In this example, runs with PBE in ABINIT are made at different settings of biaxial strain in the (001) plane until the density of CsCdCl3 (cubic perovskite) lies within 0.01 g/cm³ of 3.98 g/cm³. The setting can take only the values -3, -1.5, 0, +1.5 and +3 %, and each run uses one of these.

At 0 %, the starting point, the result is 3.87 g/cm³. So far the value is too low. It is known that stretching a crystal usually lowers its density. The search therefore moves to -1.5 %, with the result 3.94 g/cm³. A linear estimate gives about -2.4 %. The next run uses the nearest available setting, -3 %, and yields 4.01 g/cm³. No setting meets the target. The target of 3.98 g/cm³ lies between the results for -3 % and -1.5 %, which are neighbouring settings, but neither result is within the tolerance. The closest is -3 %, with 4.01 g/cm³. A straight line between the two results reaches 3.98 g/cm³ at about -2.4 %.